Question: at which pressure does the minimum direct gap of ZrWO5 (I4mm) reach 1.38 eV, within 0.01 eV? Answered with PBEsol calculations in VASP 6.6.1. Only the settings 0, 1.5, 3, 4.5 and 6 GPa are open for runs.

Starting at 3 GPa, the result is 1.41 eV.

Above target. To find the direction, a second run at 1.5 GPa: 1.38 eV.

The search ends at 1.5 GPa. Value 1.38 eV, target 1.38 eV, two runs in total.